Picking a candidate from films with (111) faces with a given work function

We have 14 films with (111) faces and want the one whose work function is 3.750 eV, give or take 0.090 eV. Each candidate is calculated separately with PBE in VASP. Here are the mean nearest-neighbour distances of the candidates, taken from calculations done before:

| candidate | crystal structure | film | mean nearest-neighbour distance (Å) |
|---|---|---|---|
| La3In(111) | – | 9 Å, In at the surface | 3.4429 |
| Mo(111) | bcc | 12.8 Å | 2.6224 |
| Pd(111) | fcc | 20.5 Å | 2.7842 |
| Ni2Au3(111) | – | 12 Å, Ni at the surface | 2.6893 |
| Li2Zn3Au(111) | – | 11 Å, Au at the surface | 2.5416 |
| InAg3(111) | Cu3Au type | 7.3 Å | 2.9741 |
| K3Na(111) | – | 12 Å, Na at the surface | 4.1861 |
| NiCu2(111) | fluorite | 15.9 Å | 2.3563 |
| La2CeSn9(111) | – | 8 Å, La at the surface | 3.3066 |
| LuGa3(111) | – | 10 Å, Ga at the surface | 2.9104 |
| MnNi6Pt(111) | – | 8 Å, Mn at the surface | 2.5223 |
| AuPt3(111) | Cu3Au type | 11.6 Å | 2.8118 |
| AgSn(111) | – | 10 Å, Sn at the surface | 2.9336 |
| Fe(111) | bcc | 9.8 Å | 2.3951 |

What helps in picking candidates is that, for films with (111) faces, earlier results mostly pair a larger mean nearest-neighbour distance with a smaller work function.

Starting with Li2Zn3Au(111), the result is 4.352 eV.

That is too high, so the next candidate should have a larger mean nearest-neighbour distance: LuGa3(111), with 2.9104 Å. It gives 4.048 eV.

The linear estimate through the last two runs is a mean nearest-neighbour distance near 3.2719 Å. The best match left is La2CeSn9(111), with 3.3066 Å, giving 3.772 eV.

So this crystal is the one, found after three runs.